For Sr2HfSnO6 (C2/m), the band gap is to be brought to 4.76 eV, within 0.03 eV, by varying the pressure. Calculations with PBEsol in GPAW supply the values. Results can be obtained at 0, 4, 8 and 12 GPa, but not at intermediate settings.

Run one is made at 0 GPa and gives 4.13 eV. A value too low at the extreme setting leaves settings on one side only. Of these, 4 GPa comes next. Its result is 4.37 eV. A linear estimate from the last two results puts the target near 10.5 GPa. The closest setting available, 12 GPa, gives 4.76 eV. The target was 4.76 eV. This result is within the tolerance, so no further run is needed.

The runs described above are listed below in the order in which they were made.

| pressure (GPa) | band gap (eV) |
|---|---|
| 0 | 4.13 |
| 4 | 4.37 |
| 12 | 4.76 |